The aim is to find the biaxial strain in the (010) plane that brings the mean nearest-neighbour distance of LaBN2 (P-1) to 1.7205 Å within 0.0010 Å, using MACE-MPA-0 calculations performed in MACE. The available runs are restricted to the settings -3, -1.5, 0, +1.5 and +3 %.

The search starts at 0 %, where the result is 1.7146 Å. It is known that stretching a crystal usually moves its atoms apart. With the present value too low, the appropriate next setting is +1.5 %, and it gives 1.7205 Å. This meets the target within the tolerance, and the search is concluded.